## Which biaxial strain in the (0001) plane gives BaTiO3 (P6_3/mmc) the required density

We search for the biaxial strain in the (0001) plane that brings the density of BaTiO3 (P6_3/mmc) to 5.78 g/cm³ within 0.01 g/cm³, using MACE-MPA-0 in MACE. The available runs cover -3, -2, -1 and 0 % and no settings in between.

The first run, at -2 %, gives 5.86 g/cm³.

The current result is too high, and stretching a crystal usually lowers its density. The search therefore tries 0 % next and obtains 5.69 g/cm³.

From the last two runs, a linear estimate gives about -1.1 %. The closest setting is -1 %, and it gives 5.77 g/cm³.

This is close enough to 5.78 g/cm³ to meet the tolerance, so no further runs follow.